Which of the 9 crystals of space group C222 has a band gap of 5.551 eV, within 0.200 eV? To answer this, candidates were calculated one after another with r2SCAN+SOC in the unnamed code.

The volume per atom of each candidate, as obtained in earlier calculations, appears in the table below.

| candidate | volume per atom (Å³) |
|---|---|
| ZrSi2O6 | 17.0 |
| TiV2Si6 | 13.0 |
| TiSi2O6 | 15.6 |
| Si2SnO6 | 16.1 |
| HfSi2O6 | 16.8 |
| TiTa2Si6 | 14.2 |
| TiMo2Si6 | 13.5 |
| Al5InP6 | 21.3 |
| TaNb2Ge6 | 16.1 |

Among crystals of space group C222, earlier results show that a larger volume per atom generally goes with a larger band gap. This trend guided the choice of candidates.

The search started with TiSi2O6, yielding 4.697 eV.

The result lies below the target. The next candidate, Si2SnO6, has a larger volume per atom (16.1 Å³) and gave 4.009 eV.

Contrary to the rule of thumb, the value for Si2SnO6 lies further from the target, so the volume per atom is not all that matters. The search was continued. Since the value was too low, ZrSi2O6 was calculated next, its volume per atom of 17.0 Å³ being larger. The result was 5.595 eV.

This crystal thus satisfies the target of 5.551 eV and concludes the search.